We look for a minimum direct gap of 4.533 eV, within 0.200 eV, among 14 films that contain silicon. Each candidate is calculated separately. The method is r2SCAN, the program VASP. Earlier calculations give the mean nearest-neighbour distance of each candidate. The table below lists them.

| candidate | crystal structure | film | mean nearest-neighbour distance (Å) |
|---|---|---|---|
| Cu2SiSeS2(010) | Imm2 | 11.0 Å | 2.1797 |
| Mg2Si(311) | antifluorite | 11.4 Å | 2.5914 |
| Si2N2O(010) | Cmc2_1 | 11.1 Å | 1.6463 |
| SnSiO4(100) | P-42_1m | 6.8 Å | 1.7401 |
| SiC(100) | C2/m | 19.9 Å | 1.7399 |
| TiSi3C4(11-20) | P3m1 | 7.8 Å | 1.8488 |
| ZnSiP2(110) | I-42d | 7.6 Å | 2.2361 |
| Si3N4(0001) | P6_3/m | 7.3 Å | 1.6727 |
| LiSi2N3(110) | Cmc2_1 | 9.2 Å | 1.7357 |
| ZrSiS(100) | P4/nmm | 7.0 Å | 2.5225 |
| La3SiI5(001) | P-1 | 9.1 Å | 3.0032 |
| CuSi2N3(110) | Cmc2_1 | 4.7 Å | 1.7136 |
| SiO2(0001) | P3_221 | 12.7 Å | 1.5923 |
| SiN2(001) | Pa-3 | 8.9 Å | 1.6017 |

Earlier results hold a useful hint for films that contain silicon. Those with a larger mean nearest-neighbour distance tend to have a smaller minimum direct gap. So the mean nearest-neighbour distance guides the search. Our first choice is Si2N2O(010). The calculated minimum direct gap is 3.812 eV. The result is too low. A crystal with a smaller mean nearest-neighbour distance should help. We choose SiO2(0001), at 1.5923 Å, and get 4.538 eV. This crystal meets the target of 4.533 eV. The search ends after two runs.